## The elastic constant C11 of TiO2 (I4_1/amd) as a function of the pressure

The question is at which pressure the elastic constant C11 of TiO2 (I4_1/amd) reaches 432.26 GPa, to within 4.00 GPa. Calculations with Quantum ESPRESSO at the PBEsol level are used to answer it. Calculations are, however, available only at 0, 2.5, 5 and 7.5 GPa, so the answer must be drawn from these settings alone.

We begin at 2.5 GPa, which gives 380.77 GPa. As the value is below the target and the direction is not yet known, a second point is taken at 0 GPa, giving 356.87 GPa.

A linear estimate from the last two points places the target near 7.9 GPa, so the next run is at 7.5 GPa, the closest setting available. It gives 430.51 GPa. This agrees with the target of 432.26 GPa to within the tolerance, and the search ends after three runs.